Among 10 crystals that contain calcium, I searched for an effective electron mass of 0.34 mₑ within 0.02 mₑ, running PBEsol in VASP 6.6.1 for one candidate at a time. Each candidate already has a calculated band gap from earlier work. These are the values:

| candidate | band gap (eV) |
|---|---|
| Ca3PbSe4 (Pm-3m) | 1.0 |
| SrCaO2 (P-6m2) | 3.0 |
| SrCa2Te3 (P-3m1) | 1.4 |
| Ca2TiSnO6 (I4/m) | 3.1 |
| CaZr3Pb2O9 (P4mm) | 2.5 |
| CaMgGe (half-Heusler) | 0.7 |
| Ca3HfTiO7 (I4mm) | 1.7 |
| SrCaSn2O6 (Amm2) | 1.4 |
| SrCa2Ti3O9 (Amm2) | 2.1 |
| CaMgO2 (P3m1) | 2.5 |

Earlier results for crystals that contain calcium show that those with a larger band gap mostly have a larger effective electron mass. That guides the choice here.

First candidate: CaMgO2, with an effective electron mass of 0.47 mₑ. Above target, so the next candidate has a smaller band gap: SrCa2Ti3O9 at 2.1 eV. It gives 0.65 mₑ. SrCa2Ti3O9 breaks the expected trend, which shows that band gap does not account for everything. Since the value is too high, a smaller band gap is needed. Ca3PbSe4, with 1.0 eV, gives 0.14 mₑ. Too low, so next a crystal with a larger band gap: SrCa2Te3 (1.4 eV), which gives 0.33 mₑ. This crystal meets the target within the tolerance. Total: four runs.